The aim here is to find the shear strain between [010] and [001] at which BaSrZr2O6 (Amm2) has a mean nearest-neighbour distance of 2.2027 Å, to within 0.0006 Å. The runs were done with PBEsol in Quantum ESPRESSO. Calculations are available only at the following settings: 0, +1.5, +3 and +4.5 %.

A first calculation at 0 % yields 2.2045 Å.

The first run sat at one end of the available settings and its value came out too high. That leaves only the settings on one side, so the next run uses +3 %, which gives 2.1951 Å.

Since the runs at 0 % and +3 % bracket the target, we tried +1.5 %, which lies between them, and obtained 2.2029 Å.

The search is finished: the result lies within the tolerance, reached in three runs.

An interpolation between the runs puts the point where the value equals 2.2027 Å at about +1.54 %.